At what pressure does Sr2RuSnO6 (P4/mmm) have a density of 6.161 g/cm³, within 0.020 g/cm³? PET-OMat-S runs in UPET are used to find out. Runs are possible only at 0, 2, 4 and 8 GPa.

The first run, at 4 GPa, gives 6.317 g/cm³.

Because pressure raises the density, a value that is too high calls for a move toward 0 GPa. There the result is 6.159 g/cm³.

Close enough to 6.161 g/cm³. The search stops after two runs.